For NiCu4PdSn2 (Pmm2), the biaxial strain in the (001) plane giving a mean nearest-neighbour distance of 2.5952 Å, within 0.0020 Å, was sought. The runs used PBEsol in CP2K. Runs were available for -3, -2, -1 and 0 %, and only for these.

The search began at 0 %, which gave 2.6244 Å.
-1 % was run next and gave 2.6111 Å. It lay on the side indicated by physics, since stretching a crystal usually moves its atoms apart and the value so far had been too high.
A linear estimate from the last two runs put the target at about -2.2 %. The run was made at -2 %, the closest setting available, and gave 2.5963 Å.
The result lay within the tolerance of the target, so no further runs were made.